The question is at which pressure the lattice parameter c of TiCu (P4/nmm) reaches 5.8883 Å, within 0.0030 Å. It is answered by calculations with PBE in CP2K. At settings other than 0, 1.5, 3, 4.5 and 6 GPa, no runs could be done.

A first run is made at 0 GPa. It gives 5.9042 Å. The current result is too high, and pressure usually shortens the lattice parameters. This fixes the side on which the next setting is chosen. At 3 GPa the calculation gives 5.8735 Å. A straight line through the last two runs reaches the target at about 1.6 GPa. The nearest available setting is 1.5 GPa, which gives 5.8891 Å. This lies within the tolerance, and the search ends after three runs.